### Search over share of Ti replaced by In for a chosen formation energy of Ti2O3 (R-3c)

The question here is which share of Ti replaced by In brings the formation energy of Ti2O3 (R-3c) to -2.0092 eV/atom, within 0.0700 eV/atom. I ran MACE-MPA-0 in MACE to find it. The available runs cover 0, 25, 50, 75 and 100 % and nothing in between.

The run at 100 % comes out at -1.7239 eV/atom.

My first run used a setting at one end of the available range, and the value came out too high. That left only the settings on one side. I ran 75 % next, and it gave -2.0149 eV/atom.

That is close enough, so no further runs were needed.